The question is at which number of layers the band gap of SnS2 (CdI2 type) reaches 1.352 eV, within 0.008 eV. This is answered by calculations with PBE+D3(BJ) in Quantum ESPRESSO 7.5. Only a fixed set of settings can be used for the runs, namely 1, 2, 3 and 4 layers.

The first run, at 1 layer, gives 1.523 eV. The first run was made at an extreme of the available settings, and its result was too high. Only settings on one side therefore remain, so 3 layers was tried next. This gave 1.420 eV.

The direction was correct but the step was too short. At 4 layers, further along, 1.353 eV is obtained. The target of 1.352 eV is thus met within tolerance, and the search stops here.